## A target volume per atom among crystals with the Heusler structure

Target: a volume per atom of 35.8 Å³, within 0.3 Å³, among 11 crystals with the Heusler structure. Candidates are computed in turn with PBE in GPAW 26.7.0.

Already known for all candidates is the mean atomic mass:

\begin{tabular}{lr}
\hline
candidate & mean atomic mass (u) \\
\hline
AlCoAg2 & 75 \\
MnNi2Sn & 73 \\
V2RuW & 97 \\
RbTl2Bi & 176 \\
Li2LaAl & 45 \\
MnCo2Ge & 61 \\
YInAu2 & 149 \\
NbWMo2 & 117 \\
AlNi2Mo & 60 \\
AlCu2Ag & 65 \\
RuWSi2 & 85 \\
\hline
\end{tabular}

Among crystals with the Heusler structure, those whose mean atomic mass is higher have mostly shown a larger volume per atom in earlier results. The search uses this as a guide.

1. First up is MnNi2Sn, at 13.8 Å³.
2. Since the result falls short of the target, the next candidate is chosen with a higher mean atomic mass. This is RbTl2Bi, with a mean atomic mass of 176 u, and its calculation yields 35.6 Å³.

This crystal is the one the search was looking for.